**A search of films with (010) faces by electron affinity**

The question is which of 9 films with (010) faces has an electron affinity of 3.710 eV, within 0.050 eV. I calculated the electron affinity for one candidate at a time, with AM05 in SIESTA 5.4.2. Before these calculations, the structures were relaxed with PBEsol.

Earlier calculations give the band gap of each candidate. Here they are:

<table>
<tr><th>candidate</th><th>crystal structure</th><th>film</th><th>band gap (eV)</th></tr>
<tr><td>In3SbP2(010)</td><td>Imm2</td><td>19.4 Å</td><td>0.5</td></tr>
<tr><td>Ba2TaBiO6(010)</td><td>C2/m</td><td>6.0 Å</td><td>3.2</td></tr>
<tr><td>SiGeAs2O(010)</td><td>Cc</td><td>6.3 Å</td><td>0.9</td></tr>
<tr><td>VTlO3(010)</td><td>Pbcm</td><td>11.0 Å</td><td>2.7</td></tr>
<tr><td>BaAg2SnSe4(010)</td><td>I222</td><td>7.4 Å</td><td>1.5</td></tr>
<tr><td>MgSnO2(010)</td><td>P2_1/m</td><td>5.3 Å</td><td>1.5</td></tr>
<tr><td>SnPb2TeSe2(010)</td><td>Imm2</td><td>9.3 Å</td><td>0.5</td></tr>
<tr><td>SiSn(010)</td><td>Cm</td><td>4.2 Å, H-capped</td><td>1.9</td></tr>
<tr><td>Ge2PNO(010)</td><td>Cc</td><td>12.4 Å</td><td>1.4</td></tr>
</table>

Earlier results tell us something about films with (010) faces. When the band gap is larger, the electron affinity is mostly smaller. I relied on that. The search began with SiGeAs2O(010). That gives 4.050 eV. That is too high. So the next candidate has a larger band gap: Ge2PNO(010), at 1.4 eV. It gives 4.137 eV. The rule of thumb doesn't hold for Ge2PNO(010). Its result moved away from the target, so band gap is not the whole story. Since the last result was too high, a candidate with a larger band gap was taken. For SiSn(010) (1.9 eV), 2.906 eV was obtained. The value is too low. Next came BaAg2SnSe4(010), with a smaller band gap of 1.5 eV. That gives 3.718 eV. That settles it, after four runs in total.